At which thickness of a hydrogen-capped film with (11-20) faces does the minimum direct gap of Si (P6_3/mmc) come to 2.3 eV? The answer is found by calculations with LDA in VASP 6.6.1. A deviation of up to 0.1 eV is accepted. Runs are possible only at the following settings: 5.7, 7.6, 9.5 and 11.4 Å.

The starting setting is 11.4 Å. The calculated value there is 1.3 eV. The first run used the setting at one end of the range, and its value is too low. Only settings on one side of it remain. The next run uses 7.6 Å. It gives 1.8 eV. The last step went in the right direction but not far enough. The next run goes further, to 5.7 Å. It gives 2.2 eV. The target of 2.3 eV is reached within the tolerance. The search stops after three runs.